The question is which biaxial strain in its plane brings the band gap of WMoTe2S2 (single layer) to 1.34 eV, within 0.03 eV. It is answered by r2SCAN calculations carried out with VASP. Runs are available at 0, +1.2, +2.4 and +4.8 % and at no intermediate or further settings.

Starting at +2.4 %, the calculated value is 1.08 eV. Because the value is too low and one point does not give the direction, the next run is at 0 %. The result is 1.36 eV. This is within the tolerance, so the search ends after two runs.